For GeSiC2 (C2/m), the task is to tune the pressure until the lattice parameter b is 2.762 Å to within 0.002 Å. The calculations were done with PBE+D3 in CP2K 2026.2. Keep in mind that runs are only possible at 0, 1.5, 3 and 6 GPa, so the answer has to be one of those settings.

At 0 GPa, the first calculation comes out at 2.772 Å. The current value is too high, and pressure usually shortens the lattice parameters. That makes 3 GPa the sensible next step. It gave 2.751 Å.

From the last two runs, a linear estimate gives about 1.4 GPa. The next run is at 1.5 GPa, the closest setting available, and it gives 2.762 Å. That's within the tolerance, so the search is done.